## Tuning the mean nearest-neighbour distance of MoN (NiAs type) by biaxial strain in the (0001) plane

At which biaxial strain in the (0001) plane does the mean nearest-neighbour distance of MoN (NiAs type) come to 2.1651 Å, within 0.0010 Å? We answer this with calculations using PBEsol in Quantum ESPRESSO 7.5. Calculations were possible only at 0, +0.75, +1.5 and +2.25 %.

At 0 %, the first calculation gives 2.1565 Å. The value so far is too low. Since stretching a crystal usually moves its atoms apart, the next setting should lie on the side that corrects this, so we try +1.5 %, which gives 2.1673 Å. Since the results at 0 % and +1.5 % bracket the target, the next run is at +0.75 %, in between. The result is 2.1618 Å. Between the neighbouring settings +0.75 % and +1.5 %, the result passes from one side of 2.1651 Å to the other, yet neither value is within the tolerance. We therefore keep +1.5 %, which gives 2.1673 Å. A straight line through the two results suggests that the target would be met at about +1.20 %.